This search covers 10 crystals that contain aluminium. It seeks a mean nearest-neighbour distance of 2.50 Å (tolerance 0.03 Å) and calculates it with PBEsol in VASP for one candidate at a time. Known mean atomic masses of the candidates:

```
candidate           mean atomic mass (u)
Al2Co2NiAg (P-4m2)                  56.4
Sc2TiAlO6 (Fm-3m)                   26.1
Sc3Al2BN6 (Amm2)                    23.6
Sc2Al3In3O12 (R3)                   35.4
ZrAlC2 (R-3m)                       35.6
AlCuAgIr (P3m1)                     97.7
Al4AsP3 (Amm2)                      34.5
Al3Ni4Pt (Im-3m)                    63.8
ScAl4Ga2InO12 (Pm)                  30.0
AlGa2Cu3O6 (C2/m)                   37.8
```

Guide for crystals that contain aluminium, from earlier results: a higher mean atomic mass mostly comes with a larger mean nearest-neighbour distance.

First: ZrAlC2, with a mean nearest-neighbour distance of 2.23 Å.

Too low, so next is Al2Co2NiAg, with its higher mean atomic mass (56.4 u). It comes out at 2.42 Å.

A linear estimate gives a mean atomic mass of about 65.2 u. The closest remaining candidate is Al3Ni4Pt, at 63.8 u, with 2.50 Å.

With this result the search is complete: this crystal meets 2.50 Å.